# Finding a crystal with a given band gap among crystals that contain zinc

The question was which of 16 crystals that contain zinc has a band gap of 1.53 eV, within 0.10 eV. The band gap was calculated with r2SCAN in the unnamed code, for one candidate at a time.

The formation energy of each candidate is known from earlier calculations and is listed below.

```
candidate           formation energy (eV/atom)
ZnAg2GeTe4 (I-4)                        -0.221
Zn2SiO4 (spinel)                        -2.161
Mg2ZnAs2P4 (P-42m)                      -0.074
Mg5ZnSe6 (P4/mmm)                       -1.299
Mg2Zn2CdS5 (Imm2)                       -1.218
CaZn3O4 (R3m)                           -1.895
KErZnH6 (P3m1)                          -0.274
MgZnBi4O12 (Pm)                         -1.092
Zn4Te2SeS (P3m1)                        -0.685
TiZnO3 (Pna2_1)                         -2.592
LiZnPt6 (P4/mmm)                        -0.403
MgZn4Te5 (R3m)                          -0.652
ZnP4 (P2_1/c)                           -0.149
Li4Zn4AsP3 (P-43m)                      -0.645
Y3Zn2Ag (P4/mmm)                        -0.386
Zn2Pb3Te4Se (C2/m)                      -0.428
```

Earlier results for crystals that contain zinc show that those with a higher formation energy mostly have a smaller band gap, and this was used to guide the choice of candidates. For Mg5ZnSe6, the first candidate, the band gap came out as 1.06 eV. Too low a result was obtained, and the next candidate, Zn2SiO4, was picked for its lower formation energy of -2.161 eV/atom. Its result is 3.34 eV. Too high a result was obtained, and the next candidate, CaZn3O4, was picked for its higher formation energy of -1.895 eV/atom. Its result is 1.47 eV. The target of 1.53 eV is met within the tolerance, so this crystal is the one that was sought.